### Setting the band gap of SrTiO3 (cubic perovskite) by biaxial strain in the (111) plane

The aim is to find the biaxial strain in the (111) plane at which SrTiO3 (cubic perovskite) has a band gap of 3.27 eV to within 0.01 eV, using G0W0@LDA in ABINIT. Relaxation of the structures had been done with PBE ahead of these runs. The settings open to us are limited to -1, 0, +1 and +2 %.

At +1 % the result is 3.17 eV. That is too low, and one run does not show which way to go, so we tried +2 % next, which gives 3.05 eV.

From the last two runs, a linear estimate gives roughly +0.2 %. The run at 0 %, the closest available, yields 3.27 eV. That is within the tolerance of the target, so the search stops here.